Goal: a minimum direct gap of 3.8 eV, within 0.1 eV, among 10 crystals of space group C2/m. The minimum direct gap comes from PBE calculations in GPAW, one candidate at a time. Earlier calculations already give the formation energy for every candidate. These values are collected in the following table.

```
candidate  formation energy (eV/atom)
Lu2O3                         -3.4491
Mg3Zn2O5                      -2.1261
Pb6Te5O                       -0.4211
MgMoPb2O6                     -1.7831
V2CdO6                        -2.0553
Na2In2S3                      -0.8538
NaAuBr3                       -0.7961
Ca2HfTeO6                     -2.4991
YAl3O6                        -3.0129
Ba2TaBiO6                     -2.5093
```

Among crystals of space group C2/m, the formation energy and the minimum direct gap have mostly moved in opposite directions in earlier results: where the formation energy is higher, the minimum direct gap is usually smaller. The search uses this as a guide.

The calculation for V2CdO6, the first candidate, gives 2.5 eV. Since the value is too low, a lower formation energy is needed. Lu2O3 has -3.4491 eV/atom and gives 3.9 eV. With this, the crystal that meets the target of 3.8 eV is found, and the search ends.